## Locating a wanted maximum lasting d-shell moment among crystals of space group P-4m2

Among 10 crystals of space group P-4m2, which one has a maximum lasting d-shell moment of 0.757 μB to within 0.100 μB? I find out by calculating candidates one by one with PBEsol+DMFT, in w2dynamics. The structures used here had been relaxed beforehand with r2SCAN, not with the method of the calculations themselves. The calculations assume a paramagnet at 600 K. I list the maximum instantaneous d-shell moment of each candidate as found in earlier calculations.

```
candidate   max. instantaneous moment of a d shell (μB)
MnBeSe2                                            4.82
Li4AlGaRh2                                         1.07
Ti2CuSb3                                           1.67
TiV3Mo8                                            2.15
AlCo2SiGe2                                         1.30
NiCuO2                                             1.86
TiV3W8                                             2.07
TiV3Cr8                                            1.96
V2Zn5Fe                                            2.37
Fe4Co2SiGe                                         2.70
```

Among crystals of space group P-4m2, a larger maximum instantaneous d-shell moment has mostly gone with a larger maximum lasting d-shell moment in earlier results. I let this guide which candidate to try.

A first calculation, for MnBeSe2, gives a maximum lasting d-shell moment of 4.798 μB.

Since the result lies above the target, I choose a candidate with a smaller maximum instantaneous d-shell moment. It is TiV3Cr8 (1.96 μB), and the result is 0.265 μB.

On a straight line through the last two results the target lies at a maximum instantaneous d-shell moment of about 2.27 μB, so I go to V2Zn5Fe, which comes nearest among the rest at 2.37 μB. It yields 1.221 μB.

Drawing a straight line through the two latest results, I expect the target at a maximum instantaneous d-shell moment of roughly 2.17 μB. Among those left, TiV3Mo8, at 2.15 μB, is nearest, and I obtain 0.914 μB.

Too high. I therefore pick TiV3W8, whose maximum instantaneous d-shell moment is smaller at 2.07 μB, and obtain 0.792 μB.

This crystal fits 0.757 μB, and it ends the search after five runs.